Finding the strain along [110] under uniaxial stress that gives ScInN2 (P4/mmm) a chosen minimum optical phonon frequency

The question now is at which strain along [110] under uniaxial stress the minimum optical phonon frequency of ScInN2 (P4/mmm) reaches 143.3 cm⁻¹, to within 0.9 cm⁻¹. I answer it with PBEsol calculations in GPAW. Keep in mind that the only settings I am able to compute are -3, -2, -1 and 0 %.

My first calculation is at -3 %. It gives 134.6 cm⁻¹.

My first run used a setting at one end of the range, and the value came out too low. That leaves settings on one side only, so I try -1 % next, which gives 148.3 cm⁻¹.

A straight line through the last two runs reaches the target at about -1.7 %. The nearest setting available is -2 %, which gives 143.5 cm⁻¹.

This is close enough to the target of 143.3 cm⁻¹, and the search ends after three runs.